## A search for Young's modulus among crystals that contain lead

Which of 12 crystals that contain lead has a Young's modulus of 176 GPa, within 6 GPa? The Young's modulus is calculated with SevenNet-l3i5 in SevenNet, one candidate at a time. Here is the mean nearest-neighbour distance for each candidate, taken from earlier calculations.

```
candidate           mean nearest-neighbour distance (Å)
Li4Mg2SnPb (R-3m)                                  2.89
Si5Ge6Pb (Cm)                                      2.45
Si4PbC5 (I-4)                                      1.93
TaRuPb2O6 (Fm-3m)                                  2.18
Sr2ZrPbO6 (P4/mmm)                                 2.28
PbS (rock salt)                                    3.00
Pb2Sb3AsO12 (P312)                                 2.03
TaRuPb2O6 (P4/mmm)                                 2.15
HfTiPb2O6 (P4/mmm)                                 2.17
Ti2SnPb3O9 (Pmm2)                                  2.03
Ba2TiPbO6 (Amm2)                                   2.14
GePb5Se2S4 (C2/m)                                  2.93
```

Previous results for crystals that contain lead point to a simple pattern. Where the mean nearest-neighbour distance is larger, the Young's modulus is mostly lower, and the search follows that.

The first candidate is Si5Ge6Pb, with a Young's modulus of 79 GPa. Since the value falls short, we turn to Si4PbC5, with a smaller mean nearest-neighbour distance of 1.93 Å. The result is 277 GPa. A straight line through the last two results puts the target at a mean nearest-neighbour distance of about 2.20 Å. Of the crystals left, TaRuPb2O6 (Fm-3m) comes nearest, at 2.18 Å, and gives 186 GPa. The result is above the target. Moving to a larger mean nearest-neighbour distance, we try Sr2ZrPbO6 (2.28 Å), which gives 175 GPa. That is a match, which ends the search after four runs.